Finding the biaxial strain in the plane normal to [001] that gives ZnS (wurtzite) the wanted shortest interatomic distance

We want to find the biaxial strain in the plane normal to [001] at which ZnS (wurtzite) has a shortest interatomic distance of 2.305 Å, within 0.003 Å. The runs are done with PBE in the unnamed code. Keep in mind that calculations are available only at -4.65, -2.77, -1.34, 0 and +1.14 %, so the answer has to be one of these settings.

Starting at 0 %, we find 2.357 Å. So far the result is too high. Recall that stretching a crystal usually moves its atoms apart. Following that, we try -1.34 % next and obtain 2.339 Å. A linear estimate from the last two points puts the target near -3.9 %. We take the closest setting, -4.65 %, and obtain 2.303 Å. That is within the tolerance, which ends the search after three runs.